The aim is to identify, among 13 crystals that contain boron, a crystal whose volume per atom is 20.1 Å³ to within 0.5 Å³. Candidates are calculated one after another with SevenNet-0 using SevenNet 0.13.0. Listed below is the mean atomic mass of each candidate, which is known beforehand.

| candidate | structure | mean atomic mass (u) |
|---|---|---|
| SiPbB2O6 | R-3 | 35 |
| KB2C6 | Amm2 | 15 |
| FeCoB2 | Amm2 | 34 |
| Ba2CdB6O12 | R-3 | 31 |
| AlBAsN | P3m1 | 32 |
| ScGa2BN4 | Pm | 31 |
| Y3Sc2BN6 | Cm | 38 |
| AlGaBAs3 | P3m1 | 55 |
| Al3BAs2P2 | Pm | 38 |
| ScB4N5 | R3m | 16 |
| AlB2N3 | I-4m2 | 15 |
| Al2InBAs4 | Pm | 60 |
| VCrB2 | P-1 | 31 |

Among crystals that contain boron, a higher mean atomic mass has mostly gone with a larger volume per atom in earlier results, and the search uses this as a guide.

1. The first calculation, for Al2InBAs4, yields 22.0 Å³.
2. The value is above the target. Next comes a crystal with a lower mean atomic mass: AlGaBAs3, at 55 u. Its result is 20.0 Å³.

This value lies within the tolerance, which identifies the crystal sought. The search stops after two runs.